Crystals of three elements: selection by minimum direct gap

Which of 13 crystals of three elements has a minimum direct gap of 2.03 eV, within 0.07 eV? The minimum direct gap is calculated with PBEsol in the unnamed code, one candidate at a time. From earlier calculations, the candidates have the following values of formation energy.

```
candidate  structure  formation energy (eV/atom)
NaCoO2          R-3m                     -1.3673
MgCdTe2        P-4m2                     -0.6008
Ce3ZrO8         C2/m                     -3.4700
Pb4TeS3         R-3m                     -0.5020
Mg2Pd3O8      P6_3mc                     -1.1716
GeSnO4        P6_3mc                     -1.3693
Al3SbAs2        P3m1                     -0.2976
Pb4Se3S        P-6m2                     -0.4150
ZnHgS2          P3m1                     -0.4771
ZnPbS2         P-4m2                     -0.4700
Mg5Sn2O7        C2/m                     -2.1928
SnPbTe2         R-3m                     -0.3309
ZnHg2Te3          C2                     -0.1612
```

For crystals of three elements, previous results indicate that the minimum direct gap is mostly smaller where the formation energy is higher. Candidates are chosen accordingly.

1. For the first candidate, ZnHg2Te3, the minimum direct gap is found to be 0.72 eV.
2. The result falls short of the target, so the search turns to a lower formation energy. With Mg5Sn2O7, whose formation energy is -2.1928 eV/atom, the value is 1.34 eV.
3. As the value is below the target, Ce3ZrO8 is tried next, having a lower formation energy (-3.4700 eV/atom). It yields 2.05 eV.

This crystal fulfils the requirement. No further candidates are examined.